We look for the biaxial strain in the (100) plane at which BSbN2 (C2/m) has a density of 4.798 g/cm³, within 0.010 g/cm³, using rVV10 in the unnamed code. Keep in mind that runs can be done only at -2.4, -1.2, 0, +1.2 and +2.4 %.

Starting at 0 %, we get 4.729 g/cm³. Our value is too low. It is known that stretching a crystal usually lowers its density. Following that, we try −1.2 % and obtain 4.800 g/cm³. This is within the tolerance, so the search ends here.